# Worked example: which of the arsenic-doped crystals that contain sulfur has the wanted substitution energy

Our target is a substitution energy of 1.985 eV, with a tolerance of 0.060 eV. The candidates are 14 arsenic-doped crystals that contain sulfur. We compute their substitution energies one by one with rVV10 in the unnamed plane-wave code. We already know the change in volume per atom for every candidate from earlier calculations. They are collected in the following table.

```
candidate,crystal structure,defect,change in volume (%)
ZrWTe2S2,P-6m2,"As-doped, cell of 24 atoms",-1.558
Zr3PtTe4S4,Pm,"As-doped, cell of 24 atoms",0.086
Ga3Se2S,P3m1,"As-doped, cell of 36 atoms",-0.373
Hf3Te4S2,P3m1,"As-doped, cell of 36 atoms",-0.733
TiMoSe2S2,P3m1,"As-doped, cell of 24 atoms",0.254
W2Mo2Te5Se2S,Cm,"As-doped, cell of 24 atoms",-1.178
GaTlSeS,P-6m2,"As-doped, cell of 32 atoms",0.191
Ge3SnSe3S,Pm,"As-doped, cell of 32 atoms",-0.709
W2Mo2TeS7,P3m1,"As-doped, cell of 36 atoms",0.341
SnS2,CdI2 type,"As-doped, cell of 27 atoms",-1.270
Cd2SeS,P4/nmm,"As-doped, cell of 32 atoms",0.864
NbSnSeS3,Cm,"As-doped, cell of 36 atoms",-0.554
In2SeS,R3m,"As-doped, cell of 32 atoms",0.696
HfTiSe2S2,P3m1,"As-doped, cell of 24 atoms",-0.849
```

Earlier results give us a guide for arsenic-doped crystals that contain sulfur. The change in volume per atom and the substitution energy mostly rise together in them. So a larger change in volume per atom points to a higher substitution energy. The search begins with As-doped Zr3PtTe4S4, which gives 1.755 eV. That value is too low. A larger change in volume per atom should help, so we try As-doped TiMoSe2S2 (0.254 %). The result is 1.747 eV. This is unexpected. The result for As-doped TiMoSe2S2 is further from the target, although its change in volume per atom pointed the other way. Other factors besides the change in volume per atom must matter. We carry on. We are below the target. We therefore move to a larger change in volume per atom. The candidate As-doped In2SeS has 0.696 % and gives 1.653 eV. The rule of thumb fails for As-doped In2SeS. Its result lies further from the target. The change in volume per atom is only a rough guide, and we continue. We are below the target. We therefore move to a larger change in volume per atom. The candidate As-doped Cd2SeS has 0.864 % and gives 1.996 eV. This lies within the tolerance. The search therefore stops at this crystal.